We seek, among 9 crystals of three elements, a crystal whose band gap equals 5.9 eV to within 0.2 eV, calculating the band gap of each candidate in turn with Quantum ESPRESSO 7.5 using HSE06. Structural relaxation preceded the calculations and was performed with r2SCAN+rVV10. The following table records the mean atomic mass, already known for every candidate.

| candidate | mean atomic mass (u) |
|---|---|
| AlB2N3 (Cm) | 15.1 |
| B2PN (Amm2) | 16.7 |
| MnH2O2 (P-3m1) | 17.8 |
| B2PN (Pm) | 16.7 |
| MgH2O2 (P-3m1) | 11.7 |
| B2PN (Cmm2) | 16.7 |
| B6P5N (P-62m) | 19.5 |
| CrPS4 (C2/m) | 35.2 |
| CaH2O2 (P-3m1) | 14.8 |

The choice of candidates was guided by earlier results for crystals of three elements, in which a higher mean atomic mass is mostly accompanied by a smaller band gap.

Beginning with CrPS4, one obtains a band gap of 2.0 eV.

The value lies below the target, which points to a candidate whose mean atomic mass is lower. For B6P5N, with 19.5 u, the result is 0.8 eV.

Against expectation, B6P5N takes the search further from the target, showing that the mean atomic mass does not account for everything. As the result falls short of the target, the search turns to a crystal with a lower mean atomic mass, namely MgH2O2 (11.7 u), and obtains 6.4 eV.

The linear estimate points to a mean atomic mass of about 12.4 u, and among the crystals still available CaH2O2, at 14.8 u, lies closest. It gives 6.0 eV.

This crystal is therefore the one that was sought, and the search ended there.